The lattice parameter a of Si (diamond) should come to 3.84 Å (tolerance 0.01 Å). The share of Si replaced by Ge is varied, and each setting is calculated with Tersoff in LAMMPS. Calculations are limited to 0, 25, 50, 75 and 100 %.

Run 1, at 100 %, yields 4.00 Å. With the first run at the end of the range and the result too high, the search can only go one way. 50 % comes next and gives 3.92 Å. Right direction, too short a step. The next run at 25 % gives 3.88 Å. Moving further in the same direction, to 0 %, gives 3.84 Å. Close enough to 3.84 Å. Stopped after four runs.